Band gap among crystals that contain chromium

The aim is to find, among 12 crystals that contain chromium, one with a band gap of 2.89 eV within 0.08 eV. Candidates are calculated one after the other with mBJ in VASP. Structural relaxation was done separately, with PBE, before these calculations.

The table below gives the known mean atomic mass of every candidate.

```
candidate  structure  mean atomic mass (u)
LiMg6CrO8     P4/mmm                    21
LiCrO2          C2/m                    23
Cr3FeO6           R3                    31
NaCrSe2         C2/m                    58
NaCrO2          C2/m                    27
CaCrO4      I4_1/amd                    26
CuCrO2          C2/m                    37
CrAgSeS          R3m                    68
CrAg6SiO8         R3                    53
NaCrSeS          R3m                    47
KCrSeS           R3m                    51
LiCrSeS          R3m                    42
```

The choice is guided by earlier results for crystals that contain chromium, in which a higher mean atomic mass mostly coincides with a smaller band gap.

For the first candidate, NaCrSeS, the band gap comes out as 1.86 eV.

This is too low, so a crystal with a lower mean atomic mass is next: CaCrO4, with a mean atomic mass of 26 u. It gives 2.93 eV.

This crystal satisfies the tolerance and is the one looked for, and the search concludes after two runs.